# Notes on strain along [1-100] under uniaxial stress and the target density of TaNbC (P3m1)

Question: at which strain along [1-100] under uniaxial stress does the density of TaNbC (P3m1) reach 11.306 g/cm³, within 0.009 g/cm³? Calculations with PBE in VASP are used to find out. Runs can be done only at -1.2, 0, +1.2 and +2.4 %.

Beginning with 0 %, the value comes out at 11.248 g/cm³. Current value too low. As stretching a crystal usually lowers its density, -1.2 % is the setting to try now. It gives 11.309 g/cm³.

Close enough to 11.306 g/cm³. Stopped after two runs. Exactly 11.306 g/cm³ lies at about -1.14 % by interpolation between runs.